At what pressure does Ba2SrO3 (Cmcm) reach a lattice parameter a of 10.926 Å, within 0.010 Å? To find out, I run calculations with r2SCAN+D3(BJ)+SOC in the unnamed code. The calculations can be set up at 0, 1.5, 3, 4.5 and 6 GPa, and at no other settings.

The first run, at 0 GPa, gives 11.166 Å. So far the result is too high. It is known that pressure usually shortens the lattice parameters. That points to 3 GPa as the next setting, and it gives 11.036 Å. A straight line through the last two runs reaches the target at about 5.5 GPa. The nearest available setting is 6 GPa, which gives 10.926 Å. With 10.926 Å at 6 GPa, the target of 10.926 Å is met. The search used three runs.